The target is an effective electron mass of 0.34 mₑ, with a tolerance of 0.03 mₑ, and the candidates are 9 crystals of four elements. Their effective electron mass is calculated individually with r2SCAN in VASP. For each candidate, the table below gives the band gap obtained in previous calculations.

| candidate | structure | band gap (eV) |
|---|---|---|
| HfTiSn2S8 | C2/m | 0.505 |
| TiSiN2O | Cc | 2.819 |
| AlInBN3 | P3m1 | 1.415 |
| SrCaHf2O6 | I-42m | 4.806 |
| AlGaInN3 | Cm | 1.681 |
| Mg2Al3GaO8 | R-3m | 5.321 |
| ZrHf2SnO8 | I-42m | 4.403 |
| KAs4BrO6 | P6/mmm | 3.531 |
| Ba4Zr3HfS12 | P-1 | 1.394 |

Within crystals of four elements, those with a larger band gap have in earlier results mostly shown a larger effective electron mass. The next candidate is chosen with this in mind.

Starting with KAs4BrO6, one obtains 0.39 mₑ.

Too high a result calls for a smaller band gap. The candidate TiSiN2O, at 2.819 eV, gives 6.11 mₑ.

The rule of thumb fails for TiSiN2O, whose result moved away from the target. Factors other than the band gap evidently contribute, and further candidates are examined. Being above the target, the result points to a crystal with a smaller band gap. For HfTiSn2S8, with 0.505 eV, the calculation gives 0.26 mₑ.

This is too low, so a crystal with a larger band gap is taken next: Ba4Zr3HfS12, with a band gap of 1.394 eV. It gives 0.33 mₑ.

Since this crystal matches the target of 0.34 mₑ, the search concludes with it.